To identify which of 11 sheets that contain indium reaches a band gap of 1.87 eV within 0.10 eV, the band gap is calculated candidate by candidate with r2SCAN as implemented in the unnamed code.

The mean nearest-neighbour distance of each candidate, known from earlier calculations, is listed in the following table.

\begin{tabular}{lr}
\hline
candidate & mean nearest-neighbour distance (Å) \\
\hline
In2Te3 & 2.9314 \\
InGeSbTe4 & 2.9292 \\
In3BiTe4Se2 & 2.8289 \\
InBiTe3 & 2.9929 \\
Nb2InTlSe4S4 & 2.4708 \\
GaIn3Te4 & 2.7350 \\
InCl3 & 2.5367 \\
Al3Ga2InTe6 & 2.6081 \\
Ga3InS4 & 2.3555 \\
Sc3InTe5Se & 2.8359 \\
GaInTe3 & 2.7135 \\
\hline
\end{tabular}

For sheets that contain indium, it is known from earlier results that the band gap is mostly smaller where the mean nearest-neighbour distance is larger. This relation served as a guide in the search.

The search is begun with In2Te3, giving 0.00 eV. This result is too low, so a crystal with a smaller mean nearest-neighbour distance is taken next: GaInTe3, with a mean nearest-neighbour distance of 2.7135 Å. It gives 0.49 eV. To raise the result, a crystal with a smaller mean nearest-neighbour distance is selected: InCl3 (2.5367 Å). Its calculation yields 4.58 eV. The last two results, joined by a straight line, indicate a mean nearest-neighbour distance of approximately 2.6538 Å. The candidate closest to this, Al3Ga2InTe6 (2.6081 Å), gives 2.07 eV. No further crystal was identified. From the results obtained so far and the rule used to guide the search, the desired crystal is expected to have a mean nearest-neighbour distance between 2.6081 Å and 2.7135 Å, yet none of the remaining candidates falls in this interval. The closest value was found for Al3Ga2InTe6, at 2.07 eV.